Among 12 films with (110) faces that contain tellurium, I looked for an ionisation energy of 5.297 eV to within 0.060 eV, calculating one candidate at a time with LDA in SIESTA 5.4.2.

I started from earlier calculations, which provide the mean nearest-neighbour distance of every candidate, as listed below.

\begin{tabular}{lrrr}
\hline
candidate & crystal structure & film & mean nearest-neighbour distance (Å) \\
\hline
SrTe(110) & – & 9 Å, Sr at the surface & 3.1757 \\
Hg3TeSe2(110) & – & 7 Å, Se at the surface & 2.6867 \\
CaTe(110) & rock salt & 11.1 Å & 3.0558 \\
ZnTe(110) & zinc blende & 13.1 Å & 2.5944 \\
HgTe(110) & – & 7 Å, Te at the surface & 2.7799 \\
Cd2TeSe(110) & – & 9 Å, Se at the surface & 2.6471 \\
SnPb2TeSe2(110) & I4/mmm & 9.2 Å & 2.9810 \\
Cd2TeS(110) & – & 9 Å, S at the surface & 2.5680 \\
Hg3TeS2(110) & – & 7 Å, S at the surface & 2.6223 \\
SrZnTe2(110) & – & 9 Å, Zn at the surface & 2.8995 \\
InCuTe2(110) & I-42d & 8.7 Å & 2.5777 \\
BaSrTe2(110) & – & 9 Å, Ba at the surface & 3.2572 \\
\hline
\end{tabular}

Earlier results offer a useful hint for films with (110) faces that contain tellurium. Those with a larger mean nearest-neighbour distance mostly have a lower ionisation energy, so I chose with that in mind.

I began with CaTe(110) and got 4.061 eV.

The result is below the target, so I picked Hg3TeS2(110), whose mean nearest-neighbour distance is smaller at 2.6223 Å. It gives 5.660 eV.

The linear estimate from the last two results is a mean nearest-neighbour distance of about 2.7207 Å. Hg3TeSe2(110), with 2.6867 Å, is nearest among those left and gives 5.595 eV.

By a straight line through the last two points, the target should lie at a mean nearest-neighbour distance near 2.9819 Å. I chose SnPb2TeSe2(110) (2.9810 Å) and got 4.285 eV.

Drawing a straight line through the last two results, I expect the target near a mean nearest-neighbour distance of 2.7536 Å. The closest candidate left is HgTe(110), at 2.7799 Å, which gives 5.258 eV.

With this, the search is over: this crystal is the one I was after.